Bulk modulus across a set of crystals that contain sulfur

Among 9 crystals that contain sulfur, a crystal with a bulk modulus within 0.30 GPa of 59.64 GPa is sought. Each candidate is calculated in turn with CHGNet 0.3.0+D3(BJ), using the chgnet package. For each candidate, the volume per atom from earlier calculations is given in the table.

\begin{tabular}{lr}
\hline
candidate & volume per atom (Å³) \\
\hline
MgZnSeS (P3m1) & 22.6 \\
Al2SeS (P-3m1) & 21.8 \\
Hg2SeS (R3m) & 27.5 \\
Cd4TeS3 (P-43m) & 27.5 \\
CdS (zinc blende) & 25.3 \\
Mg2SeS (R3m) & 24.0 \\
ZnCdSeS (P3m1) & 23.9 \\
Zn2SeS (R3m) & 21.1 \\
Cd4Te3S (P-43m) & 32.1 \\
\hline
\end{tabular}

For crystals that contain sulfur, earlier results indicate that the bulk modulus is mostly lower where the volume per atom is larger. The choice of candidates follows this. We start with Hg2SeS, which gives 52.78 GPa. Being below the target, this calls for a smaller volume per atom. CdS, at 25.3 Å³, gives 59.81 GPa. This crystal meets the target of 59.64 GPa within the tolerance, and the search stops.